Which share of Mg replaced by Pb gives CaMgGe (half-Heusler) a mean nearest-neighbour distance of 2.974 Å? A deviation of up to 0.005 Å is accepted. The mean nearest-neighbour distance is calculated with SevenNet-l3i5 in SevenNet. The choice of setting is limited to 0, 25, 50, 75 and 100 %.

Start at 25 %. This gives 2.947 Å. The value is too low. One run cannot tell the direction. We try 50 % next and get 2.977 Å. The target is 2.974 Å, and this result lies within the tolerance. We stop here. An interpolation between runs puts exactly 2.974 Å at about 47.5 %.